# Selecting the strain along [110] under uniaxial stress for a given volume per atom in HfO2 (P4_2/nmc)

Calculations with HSE06 in VASP 6.6.1 are used to find the strain along [110] under uniaxial stress at which the volume per atom of HfO2 (P4_2/nmc) matches 10.912 Å³, with a tolerance of 0.010 Å³. Runs were possible at -1.6, -0.8, 0, +0.8 and +1.6 % only, and the discussion below is confined to these settings.

Beginning at 0 %, the first run returns 10.857 Å³. At +1.6 %, the calculation gives 10.969 Å³. This setting was selected because the preceding value was too low and because stretching a crystal usually gives it more volume. A linear estimate based on the last two runs places the target near +0.79 %. The closest setting that can be used is +0.8 %, and there the result is 10.912 Å³. This is sufficiently close to the target value of 10.912 Å³, and the search ends here.